## Crystals of space group Amm2: locating a crystal by its Debye temperature

Which of these 8 crystals of space group Amm2 reaches a Debye temperature of 434 K, to within 20 K? Candidates were calculated one by one, PET-OMat-S in UPET. Earlier calculations give the following mean nearest-neighbour distances for the candidates:

```
candidate	mean nearest-neighbour distance (Å)
Si5GeSnC	2.2141
La2AuPt	3.0779
VMoSi3Ge	2.6100
Co2Ni4P3	2.2212
PtIrRuMo3	2.7360
Ti6BC3	2.1648
GaIn3BiAs3	2.6761
NiCu2Ag3Sn2	2.7379
```

For crystals of space group Amm2, previous results show a trend: larger mean nearest-neighbour distance, mostly lower Debye temperature. The choice of candidates follows it.

1. The first run, for NiCu2Ag3Sn2, gives 211 K.
2. Too low, so next a crystal with a smaller mean nearest-neighbour distance: Co2Ni4P3 (2.2212 Å), which gives 438 K.

That is close enough to 434 K to be within the tolerance, so this crystal is the one sought.